# Target minimum direct gap for LaYAl2O6 (Imm2): search over biaxial strain in the (001) plane

Using GPAW with PBE, we vary the biaxial strain in the (001) plane for LaYAl2O6 (Imm2) until its minimum direct gap comes to 4.215 eV, within 0.005 eV. The setting can take the values 0, +0.5, +1 and +1.5 %, and runs at intermediate settings are not possible.

At 0 %, the first result is 4.183 eV. Run one was made at the edge of the available settings. Its value was too low, which leaves settings on one side only. Setting +0.5 % comes next and gives 4.218 eV. With this, the target is met and the search is complete. Exactly 4.215 eV would occur at about +0.457 %, interpolated between the runs.